The question was which of 15 crystals of four elements has a maximum zone-centre phonon frequency without LO shift of 194.35 cm⁻¹, to within 30.00 cm⁻¹. I calculated the maximum zone-centre phonon frequency without LO shift for one candidate at a time with PET-MAD-S 1.6 in UPET 0.3.1. For each candidate, the volume per atom is known from earlier work, and I've listed it below.

| candidate | volume per atom (Å³) |
|---|---|
| AgAuB4C4 (P2/m) | 11.52 |
| YSc2GaN4 (R3m) | 11.59 |
| GeSb2Te2S2 (I-4m2) | 28.28 |
| Mg2Ag2CS (P4mm) | 17.78 |
| Cd4Hg3Te6Se (Cm) | 34.40 |
| WMoSiGe (P3m1) | 15.37 |
| BaLaAl2Ge2 (Pmm2) | 25.83 |
| Ba2VSbN4 (P4mm) | 16.76 |
| AlGa3Sb2N2 (Cmm2) | 18.42 |
| MgCuAsCl (I-4m2) | 19.38 |
| SrAlS2F (P4/mmm) | 17.67 |
| TaNb3Si3Ge (Pm) | 16.35 |
| Lu4AsPSe3 (P-6m2) | 25.67 |
| ZrNbRuC (P-6m2) | 14.69 |
| TiTa2NbC4 (R3m) | 10.92 |

Within crystals of four elements, earlier results point to a lower maximum zone-centre phonon frequency without LO shift for those with a larger volume per atom in most cases, so I used that as a guide.

I started with Ba2VSbN4, which came out at 842.51 cm⁻¹.

Too high, so I moved to a crystal with a larger volume per atom, namely Cd4Hg3Te6Se (34.40 Å³), which gave 167.08 cm⁻¹.

So this is the crystal in question, and the search ended after two runs.